For HgPbSe2 (single layer) we search for the biaxial strain in its plane that gives a minimum direct gap of 0.44 eV within 0.01 eV. Each run is a PBEsol calculation in VASP. Calculations can be done at -1.5, -0.75, 0, +0.75 and +1.5 %, and at no other setting.

A first calculation at 0 % yields 0.39 eV. That is too low, and a single run does not tell us which way to go, so we make a second run at -1.5 %. It gives 0.47 eV. Fitting a straight line to the last two runs gives an estimate of about -0.94 %. We take -0.75 %, as close as we can get, and obtain 0.44 eV. The result lies within the tolerance, and we stop the search at this point.